The aim was an ionisation energy of 5.62 eV for Bi2Te3 (single layer), within 0.01 eV, by adjusting the biaxial strain in its plane. All runs were r2SCAN calculations in VASP. These calculations start from structures relaxed earlier with PBEsol. I should mention that I'm limited to -1, 0, +1 and +2 %, and runs at any other setting aren't possible.

At 0 %, the starting point, the result was 5.59 eV. Too low, then, though from one point there's no telling which way to go. I therefore did a second run at +2 %, which came out at 5.70 eV. A straight line through the last two runs reaches the target at about +0.5 %. The nearest available setting is +1 %, which gave 5.64 eV. So the search ends without a match. The target, 5.62 eV, falls between the results for the neighbouring settings 0 % and +1 %, and neither is within the tolerance. The closest result is 5.64 eV, for +1 %. On a straight line between the two, the target would be met at about +0.6 %.